Using PBEsol in GPAW, we determined the biaxial strain in the (001) plane required for the in-plane stress of Si5Sn (P2_1/m) to equal −2.965 GPa within 0.300 GPa. Runs are available at -2, -1, +1 and +2 % and at no other settings.

The first run was performed at +2 % and gave 3.407 GPa.

The value obtained so far was too high. Since more stretching needs more tensile stress, the next run used −1 %, which gave −1.681 GPa.

From a linear estimate through the last two runs, the target should be reached at roughly −1.8 %. At −2 %, the closest accessible setting, the value was −3.007 GPa.

With this value inside the tolerance, the search was concluded.